Selecting a crystal from films with (11-20) faces that contain nickel by its work function

Among 13 films with (11-20) faces that contain nickel, the workflow searches for one with a work function of 4.4 eV within 0.1 eV. The work function is obtained from LDA calculations in CP2K, one candidate at a time.

Earlier calculations provide the mean nearest-neighbour distance for every candidate, as shown in the following table.

```
candidate        crystal structure    film  mean nearest-neighbour distance (Å)
NiGe(11-20)                   R-3m   7.0 Å                                 2.37
NiCu(11-20)                   R-3m   8.7 Å                                 2.38
Ni2AsP(11-20)                P-6m2   8.7 Å                                 2.24
CoNiSi4(11-20)                R-3m   5.7 Å                                 2.27
NiTe2(11-20)             CdI2 type   9.6 Å                                 2.47
NiCuSb2(11-20)               P-3m1  14.2 Å                                 2.51
LaNi2Si(11-20)                R-3m   4.0 Å                                 2.41
Al2GaNi2(11-20)               P3m1   8.0 Å                                 2.36
AlNi(11-20)                   R-3m   4.1 Å                                 2.40
La2Ni2I(11-20)               P-6m2   6.1 Å                                 2.73
NiTe(11-20)              NiAs type   6.0 Å                                 2.50
NiTeSe(11-20)                 P3m1   9.3 Å                                 2.35
TiNiSi4(11-20)                R-3m   9.1 Å                                 2.30
```

Among films with (11-20) faces that contain nickel, a larger mean nearest-neighbour distance has mostly gone with a smaller work function in earlier results. This trend guides the choice of candidates.

The search begins with LaNi2Si(11-20), which gives 4.0 eV. Because the value is too low, the search turns to TiNiSi4(11-20), which has a smaller mean nearest-neighbour distance (2.30 Å). The calculation gives 4.8 eV. The last two results, joined by a straight line, meet the target at a mean nearest-neighbour distance of about 2.35 Å. Of the remaining crystals, NiTeSe(11-20) (2.35 Å) is closest. It gives 5.0 eV. Contrary to the rule of thumb, NiTeSe(11-20) lies further from the target than the previous candidate. This shows that the mean nearest-neighbour distance is not the only factor, and the search goes on. To bring the value down, the next candidate should have a larger mean nearest-neighbour distance. The choice is AlNi(11-20), at 2.40 Å, which gives 4.4 eV. AlNi(11-20) meets the target with 4.4 eV, after four runs.